Using HSE06 in VASP, we search for the pressure at which the band gap of TiSnS4 (P3m1) comes to 0.92 eV, allowing a deviation of 0.01 eV. Before these calculations, we relax the crystal structures with PBE+D3(BJ). Our calculations admit no settings other than 0, 0.5, 1, 1.5 and 2 GPa.

The first run, at 0 GPa, gives 1.18 eV.

With the first run at the outermost setting and its value too high, all remaining settings lie on a single side. The calculation therefore continues with 1 GPa, which yields 1.04 eV.

From a linear estimate through the last two points, the target lies at about 1.86 GPa. At 2 GPa, the closest available setting, the calculation gives 0.92 eV.

Here the result reaches the target of 0.92 eV within the tolerance, and the search ends.